The question is which pressure gives Sn (I4_1/amd) a mean nearest-neighbour distance of 2.9697 Å, with a tolerance of 0.0020 Å. Runs with PBEsol in VASP 6.6.1 settle it. The calculations cover only the settings 0, 1, 2 and 3 GPa.

We begin at 0 GPa and obtain 3.0155 Å. So far the value is too high. Given that pressure usually brings the atoms closer together, the search turns to 2 GPa, where the calculation yields 2.9835 Å. The last two runs, joined by a straight line, point to roughly 2.9 GPa. We choose 3 GPa, the nearest available setting, and find 2.9694 Å. This meets the target 2.9697 Å within the tolerance and ends the search after three runs.

All runs from the preceding discussion appear in the table below in the order of their execution.

| pressure (GPa) | mean nearest-neighbour distance (Å) |
|---|---|
| 0 | 3.0155 |
| 2 | 2.9835 |
| 3 | 2.9694 |